### Finding the pressure at which Co2Sn3Pb (Fmm2) attains a chosen change in volume per atom

I sought the pressure at which the change in volume per atom of Co2Sn3Pb (Fmm2) reaches -3.28 % within 0.20 %, using PBEsol calculations in GPAW. Calculations can be carried out only at the following settings: 2, 4, 6 and 8 GPa.

I began at 2 GPa and obtained -1.73 %. Starting from an extreme setting gave a value that was too high. With every remaining setting on one side, 6 GPa was tried next, and the result was -4.71 %.

From a linear estimate through the last two points, the target should lie at roughly 4.1 GPa. I chose 4 GPa as the nearest available setting, which gave -3.29 %. The result agrees with the target within the tolerance, and the search was complete after three runs.

The complete sequence of runs described above is listed in the following table.

```
pressure (GPa)  change in volume (%)
2                              -1.73
6                              -4.71
4                              -3.29
```